The aim here is to find the biaxial strain in the (100) plane at which WMoO6 (Imma) has a density of 5.59 g/cm³, to within 0.01 g/cm³, using r2SCAN in VASP 6.6.1. Runs are only possible at the following settings: -0.5, 0, +0.5 and +1 %.

The first run, at 0 %, gives 5.54 g/cm³.

So far the value is too low. Since stretching a crystal usually lowers its density, the next run moves to the side that this points to, with −0.5 %, and gives 5.59 g/cm³.

Since this lies within the tolerance, no further runs are needed.